**Sheets that contain selenium screened for a target electron affinity**

Which of 9 sheets that contain selenium has an electron affinity of 3.672 eV, within 0.060 eV? To answer this, the electron affinity is calculated with PBE in PySCF for one candidate after another. The structures used here come from an earlier relaxation with PBE+D3(BJ).

The table below lists the band gap of every candidate, taken from earlier calculations.

```
candidate,form,band gap (eV)
PtSe2,single layer,1.4
WSe2,4 layers,1.0
Mo2Se3S,2 layers,1.2
MoSe2,3 layers,0.9
BiSbTe2Se,single layer,0.8
WMoSe4,single layer,1.5
Hf3SeS5,single layer,1.2
In2SeS,4 layers,0.8
ZrHfSe4,single layer,0.4
```

Among sheets that contain selenium, a larger band gap has mostly gone together with a smaller electron affinity in earlier results, and the search uses this to choose the next candidate.

1. The first candidate is MoSe2, and its electron affinity comes out at 4.026 eV.
2. That is too high. A candidate with a larger band gap is needed, so Mo2Se3S (1.2 eV) comes next and gives 4.138 eV.
3. The result for Mo2Se3S moved away from the target, against the rule of thumb, so the band gap does not settle the matter on its own. The search continues. Since the value is too high, the next choice is WMoSe4, with a larger band gap of 1.5 eV. The result is 3.647 eV.

With this result, the search for a crystal near 3.672 eV is complete.